Target lattice parameter a of YS (rock salt) and the corresponding share of S replaced by Se

Calculations with PBEsol in Quantum ESPRESSO were used to find the share of S replaced by Se at which YS (rock salt) attains a lattice parameter a of 5.60 Å, within 0.01 Å. No settings other than 0, 25, 50, 75 and 100 % can be used in the calculations.

The first run, at 100 %, gave 5.69 Å.

Since the first run, at the outermost setting, gave too high a value, only one direction was left open. Accordingly, 75 % was examined next, and 5.63 Å was obtained.

Since the last step approached the target without reaching it, the setting was moved further, to 50 %, yielding 5.58 Å.

The search was concluded without success. Neighbouring settings 50 % and 75 % give results on either side of 5.60 Å, but outside the tolerance. A linear estimate puts the target at roughly 60 %, while the best available result is 5.58 Å, for 50 %.

The calculations described above are collected in the table that follows, in the order in which they were made.

```
share replaced (%)  a (Å)
100                  5.69
75                   5.63
50                   5.58
```